### How the thickness of a film with (10-10) faces can be chosen to give AlN (wurtzite) a required surface energy

In this example we ask at which thickness of a film with (10-10) faces the surface energy of AlN (wurtzite) reaches 2.294 J/m², within 0.007 J/m². We answer the question with calculations using PBEsol in Quantum ESPRESSO 7.5. It should be kept in mind that runs are possible at 5.4, 8.1, 10.8 and 13.5 Å and at no other settings.

We begin at 13.5 Å and obtain 2.314 J/m².
Since the first run sat at the edge of the available settings and its value was too high, the remaining settings all lie on one side. Of these, 10.8 Å is tried next and gives 2.310 J/m².
The last step went in the right direction but not far enough, so we go further, to 8.1 Å. This gives 2.290 J/m².
The value agrees with the target of 2.294 J/m² within the tolerance, which concludes the search after three runs.